# Screening crystals that contain niobium by transverse speed of sound

We search 10 crystals that contain niobium for a transverse speed of sound of 5.928 km/s, within 0.080 km/s, calculating one candidate at a time with PBEsol in VASP.

Our starting point is the mean atomic mass of each candidate, listed below.

```
candidate,structure,mean atomic mass (u)
NbC,zinc blende,52.5
NbAlC2,R-3m,36.0
Nb2Cd2O7,Fd-3m,47.5
Nb2VB6,R-3m,33.5
NbVFe2Sb2,P-4m2,83.2
NbWC,P3m1,96.3
Sr2ScNbO6,Amm2,40.9
NbVAg2O6,Fm-3m,45.6
NbAl6Mo,Cmmm,43.8
NbTeF2,P4/mmm,64.6
```

Among crystals that contain niobium, a higher mean atomic mass mostly goes with a lower transverse speed of sound, according to earlier results. This guides our next pick.

First we calculate Sr2ScNbO6, which gives a transverse speed of sound of 3.673 km/s. The result falls short, so we pick Nb2VB6, whose mean atomic mass is lower at 33.5 u. We obtain 5.903 km/s. The result lies within the tolerance of the target, which makes this the crystal we seek.